At which pressure does the density of CdGeAsN (P3m1) reach 5.89 g/cm³, within 0.01 g/cm³? Calculations with PBE in GPAW answer this. Each run must use one of the following settings: 0, 1, 2 and 3 GPa.

A first run at 0 GPa yields 5.66 g/cm³.
The current value is too low. Since pressure raises the density, the next run uses 2 GPa, which gives 5.82 g/cm³.
From a straight line through the last two results, the target lies near 2.9 GPa. At 3 GPa, the closest available setting, the result is 5.89 g/cm³.
That is close enough to 5.89 g/cm³, and no further runs are made.